# Finding the strain along [111] under uniaxial stress that sets the density of LuBi (rock salt)

For LuBi (rock salt) we seek the strain along [111] under uniaxial stress that brings its density to 10.95 g/cm³, allowing a tolerance of 0.01 g/cm³. The calculations are run with WC in SIESTA. We are restricted to the settings -0.8, 0, +0.8 and +1.6 %, since runs are possible at these and at no others.

At 0 % the calculation gives 11.02 g/cm³. As the current value is too high and stretching a crystal usually lowers its density, the search moves to +1.6 %. This gives 10.95 g/cm³. This is within the tolerance, so the search stops here.